Which share of Si replaced by Se gives SiO2 (rutile) a gap between filled and empty levels of 2.75 eV? A result within 0.30 eV counts as a hit. Runs are made with TASK in VASP. The structures used here come from an earlier relaxation with HSE06. Settings in between cannot be run. The allowed settings are 0, 6.25, 12.5 and 25 %.

At 12.5 %, the first run gives 3.69 eV.
The result is above the target. We do not yet know the direction. A second run at 6.25 % gives 4.47 eV.
Draw a straight line through the last two results. It meets the target near 20.0 %. The closest setting we can use is 25 %, which gives 2.63 eV.
The tolerance is met. The search took three runs in total.